At which biaxial strain in the (001) plane does the density of Sr2HfTiO6 (Amm2) come to 6.428 g/cm³ within 0.020 g/cm³? This was determined from a series of r2SCAN calculations performed with the unnamed plane-wave code. Runs are available at -1.5, 0, +1.5 and +3 % and at no other settings.

We began at 0 %, which yields 6.295 g/cm³.

Because stretching a crystal usually lowers its density, a result that is too low points towards −1.5 %. The calculation at that setting gives 6.415 g/cm³.

As this falls within the tolerance, the search stops, having taken two runs in total.